Search for Rb2CaH4 (I4/mmm): at what biaxial strain in the (110) plane is the effective hole mass equal to 1.43 mₑ, within 0.01 mₑ? Each run is a PBEsol calculation in FLEUR. Structures were relaxed with r2SCAN before these calculations. Runs are available only at -3, -2, -1 and 0 %.

The first run is at 0 %. It gives 1.47 mₑ.

The first run sat at an extreme setting and came out too high. That leaves settings on one side only. -1 % is next. It gives 1.42 mₑ.

This is within the tolerance. The search ends.

By interpolation between runs, the setting for exactly 1.43 mₑ is about -0.80 %.